## Progress report: share of In replaced by Ga and the density of In2O3 (R-3c)

The question for In2O3 (R-3c) is at which share of In replaced by Ga its density reaches 6.18 g/cm³, within 0.04 g/cm³. I am answering it with PET-OMat-S calculations in UPET 0.3.1. For this question I am limited to the settings 0, 25, 50, 75 and 100 %, and I cannot place runs between them.

At 75 % I get 6.44 g/cm³. The result lies above the target. To find out which way to go, I added a run at 100 %, with a result of 6.16 g/cm³. With that, the target of 6.18 g/cm³ is met within the tolerance, after two runs in total.